We want the volume per atom of SiGe (zinc blende) to come to 17.96 Å³, give or take 0.50 Å³, by changing the share of Ge replaced by C. Each run is a calculation with LDA in VASP. Only the following settings are available for runs: 0, 25, 50, 75 and 100 %.

The run at 75 % comes first and gives 12.47 Å³. The value is below the target. With only one run we do not yet know the direction, so we try 50 % and obtain 14.76 Å³.

If the value changes linearly, the target lies at about 15 %. So we take 25 %, the nearest setting, and find 17.79 Å³. That is within the tolerance, and the search is complete.

For reference, all runs are collected in the following table in the order they were made.

```
share replaced (%)  volume per atom (Å³)
75                                 12.47
50                                 14.76
25                                 17.79
```